Adjusting strain along [010] under uniaxial stress to reach a chosen density in VMnSi2 (P2_1)

Goal for VMnSi2 (P2_1): find the strain along [010] under uniaxial stress that gives a density of 5.60 g/cm³, to within 0.01 g/cm³. Runs are done in VASP at the PBEsol level. We can set up runs at -3.6, -2.4, -1.2 and 0 % and at no other setting.

First run at −1.2 %: 5.63 g/cm³.

So far the value is too high. Known from physics: stretching a crystal usually lowers its density. Next run uses 0 % and gives 5.60 g/cm³. Target reached, and the search ends after two runs.